To find the pressure at which the mean nearest-neighbour distance of CdRh2Sn (Heusler) comes to 2.743 Å within 0.002 Å, we ran PBEsol calculations in GPAW 26.7.0. Runs were only possible at 0, 2.5, 5 and 7.5 GPa.

Starting at 0 GPa, we obtained 2.757 Å. Because pressure usually brings the atoms closer together and the last result was too high, the next setting followed directly: 2.5 GPa. Its run gave 2.744 Å. That met the target: 2.5 GPa, with 2.744 Å, after two runs.